Tuning the volume per atom of FeNi (P4/mmm) by biaxial strain in the (001) plane

Problem: find the biaxial strain in the (001) plane at which the volume per atom of FeNi (P4/mmm) reaches 11.311 Å³ within 0.010 Å³. The volume per atom is calculated with EAM in LAMMPS. Only the settings -1.5, -0.75, 0, +0.75 and +1.5 % can be computed.

At 0 % the calculation yields 11.334 Å³. It is known that stretching a crystal usually gives it more volume. With the present value too high, the next run uses -0.75 % and gives 11.279 Å³. None of the available settings gives a result within the tolerance of the target value. The results for -0.75 % and 0 %, which are neighbours, enclose 11.311 Å³. The closer one belongs to 0 % and amounts to 11.334 Å³. Linear interpolation places the target at about -0.31 %.